This search aims to find the biaxial strain in the (0001) plane at which Ti (hcp) attains a product of resistivity and mean free path of 11.78 ×10⁻¹⁶ Ω m², to within 0.03 ×10⁻¹⁶ Ω m², using r2SCAN calculations in the unnamed code. Because the runs could be performed only at -1.5, 0, +1.5 and +3 %, the search for the wanted value is restricted to these settings.

The first run, at -1.5 %, gives 12.30 ×10⁻¹⁶ Ω m².

With the first run at a limit of the range and its value too high, the search could move in one direction only. It turned next to 0 %, and the result was 12.02 ×10⁻¹⁶ Ω m².

From the last two runs, a linear estimate puts the target at roughly +1.3 %. At +1.5 %, the closest setting available, the result is 11.85 ×10⁻¹⁶ Ω m².

The direction was right, the distance not yet sufficient, so the next run at +3 % gives 11.78 ×10⁻¹⁶ Ω m².

The value is therefore acceptable, and the search concludes after four runs in total.